## Share of Se replaced by S needed to reach a target lattice parameter b in CdPb3Te2Se2 (R-3m)

At which share of Se replaced by S does the lattice parameter b of CdPb3Te2Se2 (R-3m) reach 4.395 Å, within 0.004 Å? This is answered here by calculations with r2SCAN in VASP 6.6.1. The data set covers the settings 0, 33.3, 50, 83.3 and 100 % and no others.

Run one is made at 50 %. It gives 4.386 Å. Too low so far. A second point is needed to see the direction, and the run at 0 % gives 4.423 Å.

The last two results, joined by a straight line, reach the target at about 38 %. Taking the nearest available setting, 33.3 %, gives 4.398 Å. Since this lies within the tolerance, the search is finished.